Target: a density of states near the Fermi level of 0.35 states/eV per atom, within 0.01 states/eV per atom. Candidates: 8 crystals of space group P-6m2 that contain carbon. Method: r2SCAN+rVV10 in VASP, one candidate at a time. For each candidate, the mean nearest-neighbour distance is known from earlier calculations. The table shows these values.

| candidate | mean nearest-neighbour distance (Å) |
|---|---|
| SiGe2C | 2.1096 |
| BeAg2SiC2 | 2.0531 |
| GeSn2C | 2.4855 |
| TiSiC2 | 1.9083 |
| BeAu2SiC2 | 2.0654 |
| SiPb2C | 2.4076 |
| HfSiC2 | 2.0096 |
| SiSn2C | 2.3235 |

Earlier results for crystals of space group P-6m2 that contain carbon show that those with a larger mean nearest-neighbour distance mostly have a higher density of states near the Fermi level. This guides the choice. First we calculate TiSiC2. The density of states near the Fermi level is 0.09 states/eV per atom. This is too low. So a crystal with a larger mean nearest-neighbour distance is next: SiGe2C, with 2.1096 Å. It gives 0.18 states/eV per atom. Too low. We pick a candidate with a larger mean nearest-neighbour distance, SiSn2C (2.3235 Å). The result is 0.36 states/eV per atom. This crystal meets the target of 0.35 states/eV per atom. The search ends here.